## Volume per atom of Sr2ZrHfO6 (I4/m) as a function of biaxial strain in the (001) plane

The target is a volume per atom of 13.941 Å³ for Sr2ZrHfO6 (I4/m), within 0.020 Å³. To find the biaxial strain in the (001) plane that gives it, runs with PBE in VASP 6.6.1 were made. Runs are restricted to -1.5, -1, -0.5 and 0 %, and no intermediate settings can be computed.

The first run, at 0 %, gives 14.054 Å³. It is known that stretching a crystal usually gives it more volume. As the current value is too high, the next setting is −0.5 %, and it gives 13.951 Å³. The target of 13.941 Å³ is met within the tolerance, and no further runs are needed.